Searching crystals of space group Cmcm for a given mean nearest-neighbour distance

This section looks for one among 14 crystals of space group Cmcm with a mean nearest-neighbour distance of 2.550 Å, within 0.040 Å. Candidates are calculated one at a time with SevenNet-0 in SevenNet.

For each candidate, the known mean atomic mass is listed below.

```
candidate	mean atomic mass (u)
MgSnO3	38.2
Al2SiO5	20.3
CrBiO4	54.2
Rh2W	129.9
MnPO4	25.0
Zr3N2O3	43.7
CuSeO4	34.4
Ti2AlO5	25.3
GdCN2F	43.3
Al2SnO5	31.6
TiSiO4	23.3
LaNiSi2	63.4
LiTaO3	47.2
Cr2WB3	53.4
```

Earlier work on crystals of space group Cmcm gives a rule. A higher mean atomic mass mostly means a larger mean nearest-neighbour distance. The search follows this rule.

The first calculation is for GdCN2F. Its mean nearest-neighbour distance is 1.665 Å. Since this is too low, Rh2W is chosen next. Its mean atomic mass, 129.9 u, is higher. It gives 2.703 Å. The value is too high. So the search moves to a lower mean atomic mass. The next candidate is LaNiSi2 (63.4 u), which gives 2.541 Å. This crystal is the one sought. The search took three runs.